Finding the biaxial strain in the (001) plane that gives K2TaNbO6 (Pm) a target volume per atom

Using r2SCAN as run in the unnamed plane-wave code, calculations are performed for K2TaNbO6 (Pm) at several values of the biaxial strain in the (001) plane until its volume per atom lies within 0.01 Å³ of 12.78 Å³. For this question, the available settings are -2.25, -1.5, -0.75 and 0 %. Runs at any setting in between cannot be made.

The search begins at 0 %, where the result is 12.85 Å³. Stretching a crystal usually gives it more volume, as is known from physics. With the current value too high, this fixes the side on which the next setting lies, and −1.5 % was therefore run. Its result was 12.71 Å³.

Drawing a straight line through the last two runs places the target near −0.75 %. The closest setting that can be used is −0.75 %, and there the result is 12.78 Å³. This is close enough to the target to end the search, which took three runs in total.